To find an effective hole mass of 0.18 mₑ, within 0.02 mₑ, among 11 crystals of space group P3m1, we calculate the effective hole mass of single candidates in turn, with LDA in VASP 6.6.1.

For each candidate, the table lists the band gap from earlier calculations.

| candidate | band gap (eV) |
|---|---|
| Al3Ga3As5P | 1.033 |
| Al5BPN5 | 1.492 |
| Al2SbAs | 0.443 |
| Al6Sb5As | 0.400 |
| Al3As2P | 1.183 |
| Ga4In4Se7S | 0.386 |
| Mg3ZnSe4 | 1.869 |
| Al2CS | 1.557 |
| Mg3ZnO4 | 2.176 |
| GaInBN3 | 0.918 |
| Mg3ZnS4 | 2.649 |

Earlier results for crystals of space group P3m1 show that those with a larger band gap mostly have a larger effective hole mass. We use this to guide the choice.

The search opens with Al2CS. Its effective hole mass is 0.55 mₑ. The value lies above the target. Moving to a smaller band gap, we calculate Al2SbAs, whose band gap is 0.443 eV, and get 0.24 mₑ. This is too high, so we turn to a crystal with a smaller band gap: Ga4In4Se7S, whose band gap is 0.386 eV. It gives 0.13 mₑ. The value lies below the target. Moving to a larger band gap, we calculate Al6Sb5As, whose band gap is 0.400 eV, and get 0.19 mₑ. That is close enough to the target of 0.18 mₑ, so this crystal is our answer.